Picking a crystal from crystals that contain sodium by its longitudinal speed of sound

Which of 10 crystals that contain sodium had a longitudinal speed of sound of 5.7 km/s, within 0.1 km/s? To find out, we calculated the longitudinal speed of sound of one candidate at a time, using PET-OMAD-S in UPET.

For every candidate, the mean atomic mass was known in advance. It is given in the table below.

| candidate | structure | mean atomic mass (u) |
|---|---|---|
| Na2Se | antifluorite | 41.65 |
| Na8SO3 | Pm-3m | 22.00 |
| NaInO2 | R-3m | 42.45 |
| Na2Nb3TeS6 | P-62m | 53.72 |
| NaSc2AgTe4 | P4/mmm | 91.40 |
| KNa7Se4 | P-43m | 42.99 |
| Na2O | antifluorite | 20.66 |
| Na8S3O | Pm-3m | 24.67 |
| Na2Li4HgPb | P4/mmm | 60.19 |
| Na6CdI8 | Fm-3m | 84.37 |

Among crystals that contain sodium, a higher mean atomic mass had mostly gone together with a lower longitudinal speed of sound in earlier results. This pattern helped us decide which candidate to try.

We began with Na2Se and obtained a longitudinal speed of sound of 4.0 km/s. We were below the target. Following the rule of thumb, we tried Na2O, whose mean atomic mass of 20.66 u is lower. The result was 6.1 km/s. The last two results defined a straight line, which met the target at a mean atomic mass of about 24.66 u. We chose Na8S3O (24.67 u) as the closest match and obtained 5.2 km/s. Since the value was too low, the next candidate needed a lower mean atomic mass. We took Na8SO3 (22.00 u), which gave 5.7 km/s. This was the crystal we had been looking for, so the search stopped here.